For Pt (fcc), we look for the shear strain ε_xy that gives a shortest interatomic distance of 2.714 Å, accepting a deviation of 0.003 Å. The runs are done with the unnamed plane-wave code at the LDA level. In this protocol, the allowed settings are fixed to 0, +0.29, +0.57, +0.86, +1.14, +1.43, +1.71 and +2 %. Intermediate settings cannot be run.

We start at 0 % and obtain 2.755 Å.

The first run used a setting at one end of the available range, and its result came out too high. Only settings on one side are left to try, so the next run uses +0.57 %. It gives 2.739 Å.

From a linear estimate through the two most recent runs, the target should lie at about +1.46 %. The next run is at +1.43 %, the nearest available setting, and gives 2.715 Å.

That is close enough to the target, and no further run is needed.